Which of the crystals of space group Cm has the wanted band gap

Goal: find among 16 crystals of space group Cm one with a band gap of 2.87 eV within 0.10 eV. Candidates are calculated one after another using PBE in CP2K 2026.2. The input structures had been relaxed with r2SCAN first.

The table lists the mean atomic mass of all candidates, known beforehand.

| candidate | mean atomic mass (u) |
|---|---|
| ZrTa3Nb2N3 | 95.8 |
| ZrSi2Ge4SnO16 | 33.9 |
| NbW4MoC6 | 83.0 |
| Al3Sb2As | 66.6 |
| Ta3Nb4VC5N3 | 66.7 |
| TaNb4N5 | 62.3 |
| GaAlAs2 | 61.6 |
| MgZnGe2O6 | 33.1 |
| Ti2TaVO8 | 38.0 |
| GaAlP2 | 39.7 |
| LaLu5Al2O12 | 63.0 |
| TaNb3VN5 | 58.1 |
| Zr2HfTiO8 | 44.7 |
| Y2ScAl8InN12 | 30.1 |
| GaAlSb2 | 85.1 |
| ScAlO3 | 24.0 |

For crystals of space group Cm, earlier results link mean atomic mass and band gap. A higher mean atomic mass mostly means a smaller band gap. The next candidate is chosen on that basis. Candidate 1 is TaNb3VN5. The calculated band gap is 0.00 eV. Too low. So the next pick has a lower mean atomic mass. ScAlO3, with 24.0 u, gives 2.98 eV. Linear estimate: mean atomic mass about 25.3 u. Closest left: Y2ScAl8InN12, at 30.1 u. Value: 2.83 eV. This is the crystal that was looked for. The search ends here.